The task in this exercise is to find the pressure that brings the c-axis Drude plasma energy of Os (hcp) to 9.56 eV, to within 0.01 eV, using PBEsol as implemented in VASP 6.6.1. Calculations are available only at the following settings: 0, 1.5, 3, 4.5 and 6 GPa.

At 1.5 GPa, the first result is 9.50 eV.
One run cannot show whether to increase or decrease the setting, and the value is too low. At 4.5 GPa we obtain 9.56 eV.
This is within the tolerance, so the search ends.